AlGa2P3 (I-4m2): setting the band gap by changing the share of P replaced by As

For AlGa2P3 (I-4m2), the share of P replaced by As is changed until the band gap is 2.266 eV, within 0.020 eV. All runs are done with HSE06 in the unnamed code. These calculations start from structures relaxed with a different method, PBEsol. Only the values 0, 33.3, 50, 83.3 and 100 % can be sampled in the calculations.

The search begins at 33.3 %, which gives 2.124 eV.

Too low so far. To find the direction, a second run is made at 83.3 %, giving 1.988 eV.

The value moved away from the target. The next run goes the other way, to 0 %. It gives 2.260 eV.

This is within the tolerance of the target. The search ends here.